The task is to find the biaxial strain in the (100) plane at which B2SbAs (P-4m2) has a bulk modulus of 96.01 GPa, to within 1.00 GPa. The answer is sought through PBEsol calculations in Quantum ESPRESSO 7.5. The settings open to calculation are restricted to 0, +1, +2 and +3 %.

At 0 %, the starting point, the result is 120.08 GPa. At the extreme setting used first, the value was too high. This leaves only the settings on one side to be tried. The run at +1 % gives 111.67 GPa.

Linear estimation from the last two runs suggests +2.9 %. Taking the nearest available setting, +3 %, one obtains 95.48 GPa. That result lies within the tolerance, and the search is complete.